### Tuning the volume per atom of ScN (rock salt) by share of Sc replaced by Al

The question addressed is which share of Sc replaced by Al gives ScN (rock salt) a volume per atom of 8.08 Å³ to within 0.10 Å³. The answer comes from a series of PET-OMAD-S+D3(BJ) calculations in UPET. The available settings are 0, 25, 50, 75 and 100 %, and runs at any other setting are not possible.

Starting at 25 %, the workflow obtains 10.31 Å³. This is too high, and a single run does not show which way the setting should move, so a second run follows at 50 %. It gives 9.67 Å³. Continuing in the same direction, which proved correct but insufficient, the run at 75 % yields 8.98 Å³. The direction of the last step was right but its size was too small, so 100 % is tried next and gives 8.10 Å³. The value is close enough to the target, and the workflow ends the search at this point.

For reference, the runs described so far are listed below in the order in which they were performed.

\begin{tabular}{lr}
\hline
share replaced (\%) & volume per atom (Å³) \\
\hline
25 & 10.31 \\
50 & 9.67 \\
75 & 8.98 \\
100 & 8.10 \\
\hline
\end{tabular}